### A target minimum direct gap among crystals that contain sodium

Goal: among 13 crystals that contain sodium, one with a minimum direct gap of 1.2 eV, within 0.1 eV. The minimum direct gap is calculated per candidate with PBEsol+D3(BJ) in GPAW. The geometries used here come from earlier relaxations with PBE.

The mean atomic mass of every candidate is already known and is listed below.

| candidate | structure | mean atomic mass (u) |
|---|---|---|
| Na4Au2SbAs | Amm2 | 85.32 |
| Na4Ag2SbAs | Amm2 | 63.05 |
| Na2ZnS2 | Ibam | 35.10 |
| Na4SeS | Amm2 | 33.83 |
| Na5Sb5P6H2 | Cm | 50.65 |
| NaHO | Cmcm | 13.33 |
| Na2Pb2I3Cl3 | P-4m2 | 94.74 |
| KNaTe | Pnma | 63.23 |
| NaLaSn2O6 | Fm-3m | 49.53 |
| Na4BrCl3 | I4/mmm | 34.78 |
| Na4TeO5 | P-1 | 29.96 |
| NaSb | P2_1/c | 72.38 |
| Na4SnS4 | P-42_1c | 37.66 |

Among crystals that contain sodium, a higher mean atomic mass has mostly gone with a smaller minimum direct gap in earlier results. The search uses this to choose candidates.

For NaHO, the first candidate, the calculation gives 2.8 eV. Since the value is above the target, the next choice is NaLaSn2O6, whose mean atomic mass is higher at 49.53 u. The result is 1.2 eV. The result matches the target of 1.2 eV, so this is the crystal sought. The search ends after two runs.